## Target uniaxial stress of K2HgO2 (I4/mmm) and the corresponding strain along [110] under uniaxial stress

The question is at which strain along [110] under uniaxial stress the uniaxial stress of K2HgO2 (I4/mmm) comes to 0.286 GPa, within 0.060 GPa. It was answered by calculations with PBE+SOC using SIESTA. The settings available for the runs are limited to -1, -0.5, +0.5 and +1 %.

The calculation at -0.5 %, the first of the series, gave -0.309 GPa. Because more stretching needs more tensile stress, a value that is too low indicates on which side the next setting should lie. Accordingly, +1 % was tried, with a result of 0.536 GPa. According to a straight line through the two latest results, the target lies at about +0.56 %. At +0.5 %, the nearest possible setting, 0.296 GPa was obtained. With this, the target was reached to within the tolerance after three runs in total.